Selecting among crystals of three elements by their energy of the first bright exciton

The question addressed here is which of 9 crystals of three elements reaches an energy of the first bright exciton of 8.9 eV, allowing a deviation of 0.1 eV. Candidates were calculated singly with G0W0+BSE in VASP. The geometries were taken from an earlier relaxation performed with r2SCAN.

The table below lists the mean atomic mass of each candidate, which is already known.

```
candidate,structure,mean atomic mass (u)
SbNO,Cc,51
Ca2MgO3,P-3m1,25
BaWS4,I4_1/a,75
TiZnO3,R-3,32
ZrSnS4,I-4,56
BaWO4,I4_1/a,64
LiAlO2,I4_1/amd,16
ScAl3N4,P3m1,23
CaWO4,I4_1/a,48
```

For crystals of three elements, earlier results indicate that the energy of the first bright exciton is mostly lower where the mean atomic mass is higher. The choice of candidates follows this tendency. Starting with CaWO4, the result is 5.0 eV. As the result falls short of the target, the search moves to a lower mean atomic mass. The next candidate, LiAlO2 (16 u), yields 8.9 eV. This is the crystal that was looked for, and the search concludes after two runs.